### Finding the biaxial strain in the (0001) plane that gives Al3Co4Si (R3) a chosen volume per atom

Calculations with SevenNet-l3i5 in SevenNet 0.13.0 determine the biaxial strain in the (0001) plane that brings the volume per atom of Al3Co4Si (R3) to 11.83 Å³ within 0.02 Å³. Runs are possible only at -0.8, 0, +0.8 and +1.6 %.

Run 1 at 0 %: 11.92 Å³. Current value: too high. Because stretching a crystal usually gives it more volume, the search moves to −0.8 % and obtains 11.82 Å³.

The search is complete after two runs, as this result lies within tolerance. Interpolation between runs puts exactly 11.83 Å³ at about −0.720 %.